Among 15 crystals of four elements, a crystal is sought with a density of 2.69 g/cm³, within a tolerance of 0.30 g/cm³. The density of each candidate is calculated in turn with PBEsol, using VASP.

The following table lists the candidates together with their known mean atomic mass.

```
candidate    structure  mean atomic mass (u)
CoNi2Pt3Si3       P3m1                  94.0
TiTa2Nb2N5       P-6m2                  66.6
CaTaB4C4          P4/m                  31.2
Sc5GaInN7           Cm                  36.2
Ca2ScSbO6         I4/m                  34.3
InAu2PdSn4        P2/m                 136.3
InNi2AuSb         P3m1                 110.2
TlPbI2Br        P4/mmm                 149.1
K3NaS2O8         P-3m1                  23.7
Cd2GeSnAs4        Aem2                  89.5
GeSnSeS         Pmc2_1                  75.6
HfNb2CN2          C2/c                  67.4
Ba3ZrTi2O9        Cmm2                  49.5
Sr2Li2AlSn      P6_3mc                  55.8
NbCrMo2N4         P2/m                  49.1
```

Earlier results for crystals of four elements show that those with a higher mean atomic mass mostly have a higher density, and this guides the choice of candidates.

1. For Ba3ZrTi2O9, the first candidate, the calculation yields 6.09 g/cm³.
2. The result lies above the target. A candidate with a lower mean atomic mass is therefore selected, namely CaTaB4C4, at 31.2 u, and its calculation yields 5.79 g/cm³.
3. To lower the result, the search moves to a lower mean atomic mass, selecting K3NaS2O8 (23.7 u). The value obtained is 2.72 g/cm³.

This identifies the crystal sought, and the search concludes after three runs.